A minimum direct gap of 5.389 eV, within 0.200 eV, is looked for among 11 crystals that contain molybdenum. Candidates are calculated singly with GLLB-SC in GPAW 26.7.0. The crystal structures had been relaxed with PBE before these calculations. The candidates are listed with their known mean atomic mass.

| candidate | structure | mean atomic mass (u) |
|---|---|---|
| WMoO6 | P4/mmm | 47 |
| WMoO6 | P4mm | 47 |
| MoSBr | F-43m | 69 |
| Ca2WMoO8 | C2 | 41 |
| WMo2TeO12 | I4mm | 43 |
| HfMoO5 | Pm | 51 |
| MoTeBr | F-43m | 101 |
| MoTe3O12 | R-3 | 42 |
| WMoO6 | Amm2 | 47 |
| MgMoPb2O6 | I4/m | 63 |
| CaMoO4 | I4_1/a | 33 |

Earlier results for crystals that contain molybdenum show that those with a higher mean atomic mass mostly have a smaller minimum direct gap. This was used to guide the choice of candidates.

The first candidate is MgMoPb2O6, for which 3.254 eV is obtained.

The result is below the target. CaMoO4, whose mean atomic mass is lower (33 u), is calculated next, and 5.471 eV is obtained.

With this, the sought crystal is found, and no further candidates were calculated.